## Controlling the transverse strain of Ga4TeSe2S (P3m1) with the strain along [11-20] under uniaxial stress: a worked exercise

The transverse strain of Ga4TeSe2S (P3m1) depends on the strain along [11-20] under uniaxial stress. We look for the strain along [11-20] under uniaxial stress at which it equals 0.224 %, within 0.020 %. All runs use PBE+D3(BJ) in GPAW 26.7.0. The allowed settings are -1, -0.5, +0.5 and +1 %, and no others.

A first calculation at +1 % yields -0.231 %. We have a value that is too low. It is known that a crystal that is stretched in one direction usually shrinks across it. That points the search toward +0.5 %. With +0.5 % we obtain -0.115 %. We draw a straight line through the last two results. It meets the target near -0.96 %. We run at -1 %, the closest setting, and get 0.222 %. This lies within the tolerance, so we are done.